Which of 13 crystals of the Cu3Au type has an elastic constant C44 of 104 GPa, within 4 GPa? Candidates are calculated one at a time with PBEsol in SIESTA. Mean nearest-neighbour distances for each candidate, from earlier calculations:

```
candidate  mean nearest-neighbour distance (Å)
LaGa3                                   3.1132
NaGe3                                   3.0133
MnPd3                                   2.7240
FeNi3                                   2.4671
LaSn3                                   3.3691
NaSn3                                   3.3205
YAl3                                    2.9848
NaPb3                                   3.4427
NiAu3                                   2.8031
LaGe3                                   3.1083
MgAg3                                   2.8872
NbZn3                                   2.7327
InCu3                                   2.6929
```

Within crystals of the Cu3Au type, earlier results mostly pair a larger mean nearest-neighbour distance with a lower elastic constant C44. The selection follows this.

LaGa3 is calculated first and gives 41 GPa.

Too low. Next is MnPd3, which has a smaller mean nearest-neighbour distance (2.7240 Å), giving 102 GPa.

That meets the target: MnPd3 comes out at 102 GPa. Total: two runs.